**A search of crystals that contain bismuth for a chosen density**

Calculations with r2SCAN+D3(BJ) in VASP are used, one candidate at a time, to find which of 9 crystals that contain bismuth reaches a density of 4.7 g/cm³, allowing 0.1 g/cm³. The candidates are listed below together with their known mean atomic mass.

```
candidate           mean atomic mass (u)
Bi5AsTe5Se4 (P3m1)                 138.2
BiSb3Te3Se3 (Cm)                   119.4
InBiTe3 (Cm)                       141.3
BiSeCl (P6_3mc)                    107.8
Bi8PSe3 (P3m1)                     161.6
SnBiPS6 (R3)                        61.2
BiSI (Pnma)                        122.6
Bi3SbS8 (Cm)                        83.8
BiI (zinc blende)                  167.9
```

Earlier results for crystals that contain bismuth show that those with a higher mean atomic mass mostly have a higher density, and this guides the choice of candidates.

Starting with BiSeCl, the calculation gives 6.0 g/cm³.

The value is too high, which points to a lower mean atomic mass. The next choice, SnBiPS6 at 61.2 u, yields 4.7 g/cm³.

With this the result falls inside the tolerance, which identifies the crystal that was looked for.